Choosing the strain along [11-20] under uniaxial stress at which SiGe (wurtzite) attains a required volume per atom

At which strain along [11-20] under uniaxial stress does the volume per atom of SiGe (wurtzite) reach 21.52 Å³, to within 0.03 Å³? Calculations with PBEsol in VASP are used to find out. Runs are possible at -2.4, -1.2, 0, +1.2 and +2.4 % and at no other settings.

We begin at -1.2 %, which gives 21.05 Å³. So far the result is too low. Given that stretching a crystal usually gives it more volume, the setting on the side indicated is 0 %, and it yields 21.21 Å³. The last two points, joined by a straight line, reach the target at about +2.3 %. The closest available setting, +2.4 %, gives 21.52 Å³. The result falls within the tolerance, so no further runs are needed. In all, three runs were made.